Finding the strain along [0001] under uniaxial stress at which AlCu2Ag2 (R3m) reaches a given density

Calculations with PET-MAD-S 1.6 in UPET 0.3.1 are used to find the strain along [0001] under uniaxial stress that brings the density of AlCu2Ag2 (R3m) to 8.289 g/cm³, within 0.008 g/cm³. Calculations are available only at the following settings: 0, +1.2, +2.4 and +3.6 %.

The run at +3.6 % comes first and gives 8.186 g/cm³. Because stretching a crystal usually lowers its density and the value so far is too low, +2.4 % is the setting to try next. It gives 8.241 g/cm³. By a linear estimate, the target lies at about +1.4 %. The next run uses the nearest available setting, +1.2 %, and gives 8.293 g/cm³. The target of 8.289 g/cm³ is thus met within the tolerance, and the search stops here.